Selection of a crystal from crystals of space group P3m1 that contain sulfur by its band gap

We screen 8 crystals of space group P3m1 that contain sulfur for a band gap of 2.2 eV, allowing 0.1 eV, with sequential MS2 calculations in GPAW 26.7.0. The following table collects the volume per atom of each candidate as obtained in earlier calculations.

```
candidate	volume per atom (Å³)
AuSbS2	25.91
MgCd2SeS2	25.51
Cd2HgSeS2	26.59
MgZnSeS	22.75
Cd2TeS	29.54
CdHgS2	25.77
Pb3TeSeS	29.26
Zn5CdSe2S4	21.48
```

The choice of candidates follows a trend seen in earlier results for crystals of space group P3m1 that contain sulfur. In these, a larger volume per atom usually comes with a smaller band gap. The first candidate is Cd2TeS, whose band gap comes out at 0.4 eV. This is too low, so we turn to a crystal with a smaller volume per atom: MgZnSeS, with a volume per atom of 22.75 Å³, gives 2.2 eV. This crystal is therefore the one we look for, and the search ends.